Calculations with r2SCAN+D3(BJ) in VASP 6.6.1 were run one candidate at a time to find which of 12 crystals of three elements had a maximum atomic spin moment of 4.4 μB, within 0.2 μB. For each candidate, the volume per atom was available from previous calculations. These values are listed here.

| candidate | structure | volume per atom (Å³) |
|---|---|---|
| CuSe2O5 | C2/c | 13.54 |
| CuSiO3 | Pmma | 11.21 |
| RbEuCl3 | cubic perovskite | 34.38 |
| Nd2SeO2 | P-3m1 | 19.03 |
| CuAs2O4 | P4_2/mbc | 14.42 |
| CrSiTe3 | R-3 | 27.69 |
| Gd2CuO4 | I4/mmm | 12.63 |
| MnBi2Te4 | R-3m | 31.84 |
| CuSnO3 | Pmma | 11.55 |
| VI2Cl2 | Cmmm | 28.84 |
| HfVSe4 | P-3m1 | 22.66 |
| ErAuSn | half-Heusler | 24.41 |

Previous results for crystals of three elements pointed to a larger maximum atomic spin moment in those with a larger volume per atom, and this served as the guide for the search.

CrSiTe3 was taken first, and its maximum atomic spin moment came out at 3.3 μB. Since the value was too low, the next candidate had a larger volume per atom. This was MnBi2Te4, with a volume per atom of 31.84 Å³, and it gave 4.4 μB. This was the crystal we had been looking for, and the search ended there.